We sought, among 13 crystals of space group P6_3/mmc, a crystal with an electronic permittivity of 4.718 to within 0.100. Candidates were calculated one after another with PBE using the unnamed code.

Earlier calculations provide the minimum direct gap for all candidates, as summarised below.

| candidate | minimum direct gap (eV) |
|---|---|
| LaAgO2 | 2.944 |
| GaCuO2 | 1.470 |
| AgBiO2 | 1.664 |
| YAlO3 | 3.898 |
| CuScO2 | 2.362 |
| AlCuO2 | 2.560 |
| AlN | 3.252 |
| GaAgO2 | 1.658 |
| YAgO2 | 2.726 |
| YCuO2 | 2.664 |
| ScAgO2 | 2.597 |
| LiGaO2 | 2.846 |
| CaClF | 5.541 |

Among crystals of space group P6_3/mmc, a larger minimum direct gap has mostly been found together with a lower electronic permittivity in earlier results, and the selection of candidates was guided accordingly. The calculation for ScAgO2, taken first, gives 5.886. With the value above the target, the search moved to YAlO3, a crystal with a larger minimum direct gap (3.898 eV), which gives 3.807. Linear estimation from the two most recent results points to a minimum direct gap of about 3.328 eV. Among the remaining crystals, AlN, with 3.252 eV, is closest and gave 4.673. This crystal thus satisfies the target of 4.718 within the tolerance and is the one sought.